The search covers 8 crystals of space group Pmm2 and seeks an effective hole mass of 1.17 mₑ, within 0.04 mₑ. The effective hole mass of each candidate is calculated separately with PBE in GPAW 26.7.0. Earlier calculations provide the band gap for all candidates. These values are collected below.

```
candidate   band gap (eV)
MgCd2SnS4             1.2
Pb2SeS                0.4
BaTiH2S2              0.7
Al2SbAs               0.7
MgCd2SnSe4            0.9
Ba2Ti2SO5             1.3
MgCd2SnO4             0.9
Sr2TaBiO6             1.9
```

Within crystals of space group Pmm2, earlier results link a larger band gap to a larger effective hole mass in most cases. The candidates are chosen accordingly.

The calculation for MgCd2SnS4, taken first, yields 0.89 mₑ. Too low a value calls for a larger band gap, so Ba2Ti2SO5 (1.3 eV) follows. It gives 1.05 mₑ. Because the result is too low, Sr2TaBiO6 is calculated next. Its band gap of 1.9 eV is larger, and it yields 1.18 mₑ. With this result the search for a crystal matching 1.17 mₑ is complete.